At which biaxial strain in the (111) plane does the Fermi velocity of YZn (CsCl type) reach 3.074 ×10⁵ m/s, within 0.006 ×10⁵ m/s? Calculations with PBE in CP2K 2026.2 answer this. Calculations are available only at -2, -1, 0, +1 and +2 %.

The search starts at 0 %. This gives 2.996 ×10⁵ m/s. The result is too low. A second run at -1 % shows the direction. It gives 2.960 ×10⁵ m/s. A straight line through the last two runs reaches the target at about +2.2 %. The nearest available setting is +2 %. It gives 3.075 ×10⁵ m/s. This is close enough to the target. The search took three runs in all.